We want to find the shear strain between [0001] and [11-20] at which the effective electron mass of SiO2 (P3_221) comes to 1.320 mₑ, to within 0.010 mₑ, using vdW-DF-C09 calculations in SIESTA 5.4.2. We did not relax the structures with the same method. They had been relaxed with HSE06 before these calculations. The setup allows runs at 0, +1.5, +3 and +4.5 % only, and nothing in between.

The first run, at 0 %, gives 1.226 mₑ.

The first run already used the setting at the end of the range, and its value came out too low. Only settings on one side remain, so the next run used +1.5 %, which gave 1.323 mₑ. With 1.323 mₑ at +1.5 %, the target is reached, and the search is complete after two runs.